For AlIn7AsP7 (Pm), the volume per atom is to be brought to 25.53 Å³, within 0.03 Å³, by varying the biaxial strain in the (001) plane. Calculations with r2SCAN in VASP supply the values. Only the settings 0, +0.5, +1 and +1.5 % can be computed.

A first calculation at +1.5 % yields 25.88 Å³. The current result is too high, and stretching a crystal usually gives it more volume. This points to +1 % as the next setting. The run there gives 25.70 Å³. A linear estimate from the last two results puts the target near +0.53 %. The closest setting available, +0.5 %, gives 25.52 Å³. With the target at 25.53 Å³, the result falls within the tolerance. The search therefore stops.

All runs are collected in the following table, in chronological order.

```json
[
  {"strain (%)": 1.5, "volume per atom (Å³)": 25.88},
  {"strain (%)": 1, "volume per atom (Å³)": 25.70},
  {"strain (%)": 0.5, "volume per atom (Å³)": 25.52}
]
```